# Searching crystals of space group Pm-3n for a crystal with a wanted volume per atom

Using VASP with r2SCAN, we calculate the volume per atom of 11 crystals of space group Pm-3n, one at a time, until one reaches 14.364 Å³ within 0.300 Å³. The candidates and their known mean atomic mass are as follows.

| candidate | mean atomic mass (u) |
|---|---|
| Ta3Au | 185.0 |
| Cr3Si | 46.0 |
| MgO | 20.2 |
| V3Au | 87.4 |
| V3Ge | 56.4 |
| RhMo3 | 97.7 |
| Ta3Pt | 184.5 |
| Tl3Au | 202.5 |
| Hf3Pt | 182.6 |
| Cr3Rh | 64.7 |
| Mo3Sn | 101.6 |

We are guided by a trend from earlier results for crystals of space group Pm-3n: a higher mean atomic mass mostly comes with a larger volume per atom. We start with Mo3Sn, which gives 16.575 Å³. The value is above the target. The next candidate should have a lower mean atomic mass. Cr3Rh has 64.7 u, and it gives 12.058 Å³. Fitting a straight line to the last two results gives a mean atomic mass near 83.5 u. Running V3Au, at 87.4 u, yields 14.213 Å³. With this result the crystal meets the target of 14.364 Å³, and we stop after three runs.